**Si5GeSnC5 (R3): search over biaxial strain in the (0001) plane for a target in-plane stress**

I am searching for the biaxial strain in the (0001) plane that brings the in-plane stress of Si5GeSnC5 (R3) to -9.501 GPa, within 0.900 GPa. Each run is a PBE calculation in GPAW 26.7.0. For this, I am restricted to runs at -2, -1, +1 and +2 %.

Run 1 at +2 %: 7.918 GPa.

Result is too high. From physics, more stretching needs more tensile stress. Next I ran +1 %, and it gave 4.149 GPa.

The last two runs, joined by a straight line, point to about -2.6 %. The closest I can take is -2 %, which gives -9.430 GPa.

That matches -9.501 GPa within tolerance. Done.